## Selection by maximum zone-centre phonon frequency without LO shift from crystals that contain magnesium

Target: maximum zone-centre phonon frequency without LO shift of 674 cm⁻¹ (tolerance 20 cm⁻¹). Candidates: 9 crystals that contain magnesium. Method: MACE-MPA-0, MACE, one candidate per run. Table: bulk modulus per candidate, from earlier calculations.

| candidate | bulk modulus (GPa) |
|---|---|
| Ca2MgSe3 (Immm) | 51 |
| MgTiPd2 (P4/mmm) | 84 |
| Lu3MgO (Pm-3m) | 81 |
| Sr2MgReS6 (Fm-3m) | 57 |
| MgHg3S4 (Pm) | 49 |
| Lu4MgZnPd2 (R-3m) | 77 |
| Mg2TiB6 (C2/m) | 198 |
| Mg2NbGeO6 (R3) | 134 |
| Mg2Ge (antifluorite) | 51 |

Earlier results for crystals that contain magnesium show that those with a higher bulk modulus mostly have a higher maximum zone-centre phonon frequency without LO shift. This guides the choice of candidates. First calculated: Lu3MgO, with a maximum zone-centre phonon frequency without LO shift of 280 cm⁻¹. Below target. A candidate with a higher bulk modulus is taken: Mg2TiB6, bulk modulus = 198 GPa, giving 758 cm⁻¹. Too high. Next candidate with a lower bulk modulus: Mg2NbGeO6 (134 GPa), result 619 cm⁻¹. The search ended without a match. Based on the results so far and the rule that guided the search, the wanted crystal should have a bulk modulus between 134 GPa and 198 GPa. None of the untried candidates lies in that range. The closest result was that of Mg2NbGeO6, at 619 cm⁻¹.